For ZnCd3Se2S2 (Pm), we looked for the biaxial strain in the (001) plane at which the mean nearest-neighbour distance was 2.4804 Å, give or take 0.0020 Å. We ran Stillinger-Weber in LAMMPS 22 Jul 2025 at one setting after another. We restricted ourselves to -2.4, -1.2, 0, +1.2 and +2.4 %, because no calculations could be carried out at any other setting.

Our first run was at 0 %. It gave 2.4680 Å. At this point the value was too low. We knew that stretching a crystal usually moves its atoms apart, so we chose +2.4 % as the next setting, on the side that this pointed to. It gave 2.4896 Å. From the last two points, a straight line gave about +1.4 % for the target. The nearest available setting was +1.2 %. It gave 2.4806 Å. That was close enough, and the search ended here.